We search among 14 crystals that contain selenium for one with a minimum direct gap of 0.50 eV within 0.06 eV, computing one candidate at a time with LDA in GPAW. Each candidate comes with a known mean atomic mass, as listed here:

```
candidate         mean atomic mass (u)
Cd6Te3SeS2 (Cm)                 100.03
CsKMgSe2 (P-4m2)                 70.85
Hg2GeSe4 (I-4)                  112.81
AlCuSeS (R3m)                    50.39
Zn2SeS (P-4m2)                   60.45
Zn2TeSe (R3m)                    84.33
ZnCd3Se4 (Cm)                    89.81
Cd8SeS7 (P3m1)                   75.17
Al4Te2SeS (P3m1)                 59.27
Zn3BeSeS3 (P3m1)                 47.54
MgHgTeSe (R3m)                  107.87
ZnSe2 (Pa-3)                     74.44
Cd2SeS (Pmn2_1)                  83.96
Cd3SeS2 (P3m1)                   80.05
```

Among crystals that contain selenium, a higher mean atomic mass has mostly gone together with a smaller minimum direct gap in earlier results, and the search makes use of this. The first candidate is Zn3BeSeS3, and its minimum direct gap comes out as 2.44 eV. Too high. Next comes MgHgTeSe, with a higher mean atomic mass of 107.87 u. We obtain 0.27 eV. Drawing a straight line through the last two results, we expect the target at a mean atomic mass of about 101.48 u. The nearest candidate left is Cd6Te3SeS2 (100.03 u), which yields 0.36 eV. A straight line through the two latest results points to a mean atomic mass near 87.83 u. Of the candidates left, ZnCd3Se4 (89.81 u) fits best. It gives 0.47 eV. The result lies within the tolerance. We take this crystal as the answer and end the search.